### Finding the pressure that gives CoSi (P2_13) a chosen volume per atom

We want the volume per atom of CoSi (P2_13) to come to 10.508 Å³, within 0.020 Å³, and ask which pressure achieves this. The answer comes from MACE-MPA-0 calculations in MACE. Only the settings 0, 2, 4, 6 and 8 GPa are open to calculation, and no values in between can be tried.

Our first calculation is made at 0 GPa. It gives 10.738 Å³. So far the value is too high. Physics gives a clear hint here: pressure lowers the volume per atom. Following that hint, we move to 2 GPa and obtain 10.656 Å³. A linear estimate from the last two runs puts the target near 5.6 GPa. The nearest setting we can use is 6 GPa, and it gives 10.504 Å³. That is close enough to the target of 10.508 Å³, so we stop.